### Matching a target elastic constant C13 within crystals that contain zinc

Which of 14 crystals that contain zinc comes to an elastic constant C13 of 43.3 GPa, give or take 2.0 GPa? To find out, PBE+D3(BJ) calculations in CP2K are run for one candidate at a time. For each candidate the mean nearest-neighbour distance is already known from earlier calculations, and these values are collected in the following table.

<table>
<tr><th>candidate</th><th>mean nearest-neighbour distance (Å)</th></tr>
<tr><td>ZnCd2SeS2 (P3m1)</td><td>2.4613</td></tr>
<tr><td>ZnO (wurtzite)</td><td>1.9909</td></tr>
<tr><td>ZnSiN2 (P3m1)</td><td>1.7814</td></tr>
<tr><td>Zn2SeS (R3m)</td><td>2.3645</td></tr>
<tr><td>ZnSnN2 (R3m)</td><td>2.0562</td></tr>
<tr><td>ZnGeN2 (P-6m2)</td><td>1.8899</td></tr>
<tr><td>ZnS (wurtzite)</td><td>2.3327</td></tr>
<tr><td>ZnHgS2 (P6_3mc)</td><td>2.3924</td></tr>
<tr><td>ZnHgS2 (R3m)</td><td>2.3920</td></tr>
<tr><td>ZnHgSe2 (P3m1)</td><td>2.5206</td></tr>
<tr><td>Zn3SeS2 (I-4m2)</td><td>2.3605</td></tr>
<tr><td>Mg4ZnSe5 (I4/m)</td><td>2.6958</td></tr>
<tr><td>ZnGeN2 (R3m)</td><td>1.8872</td></tr>
<tr><td>ZnTe (wurtzite)</td><td>2.6454</td></tr>
</table>

Within crystals that contain zinc, previous results suggest that a larger mean nearest-neighbour distance usually comes with a lower elastic constant C13, so the mean nearest-neighbour distance serves as a guide. The first candidate is ZnSiN2, with a calculated elastic constant C13 of 84.0 GPa. Since the result lies above the target, the next candidate should have a larger mean nearest-neighbour distance. The crystal ZnS, with 2.3327 Å, gives 44.5 GPa. The result lies within the allowed deviation from the target, and this crystal ends the search.